Matching a set effective hole mass among crystals of three elements

The task is to find, among 11 crystals of three elements, one whose effective hole mass is 0.78 mₑ within 0.09 mₑ. Calculations use MS2 in VASP, one crystal at a time.

The band gap of each candidate, known from earlier calculations:

```
candidate         structure  band gap (eV)
ZnCdSe2               P-4m2            1.1
CsPbCl3    cubic perovskite            2.2
CdPbS2                P-4m2            1.4
InAlN2                  R3m            0.9
YVO4               I4_1/amd            3.1
BiSeI                  Pnma            1.8
TiSnO3                 Amm2            1.2
Ta2MoO8                Cmm2            1.5
LiNbS3                  R3c            0.9
HfGeO4                 Cmmm            1.9
YAlO3                  P3m1            3.2
```

The choice is guided by earlier results for crystals of three elements: where the band gap is larger, the effective hole mass is mostly larger as well.

For HfGeO4, the first candidate, the result is 1.68 mₑ.

Too high, so next is TiSnO3, with its smaller band gap (1.2 eV). It comes out at 0.43 mₑ.

On a straight line through the last two points, the target lies near a band gap of 1.4 eV. CdPbS2 (1.4 eV) is nearest and yields 0.83 mₑ.

The match to 0.78 mₑ identifies this crystal as the one sought. Three runs were made in all.